Runs with PBEsol in VASP determine at which biaxial strain in the (0001) plane the volume per atom of GaAlN2 (P3m1) comes to 11.176 Å³, within 0.030 Å³. Only the settings -1.6, -0.8, 0, +0.8 and +1.6 % are accessible to the calculations.

At +0.8 %, the first run yields 11.041 Å³.

The value so far is too low. Since stretching a crystal usually gives it more volume, the next setting is +1.6 %, which gives 11.168 Å³. This is within tolerance of the target, 11.176 Å³, and the search ends after two runs.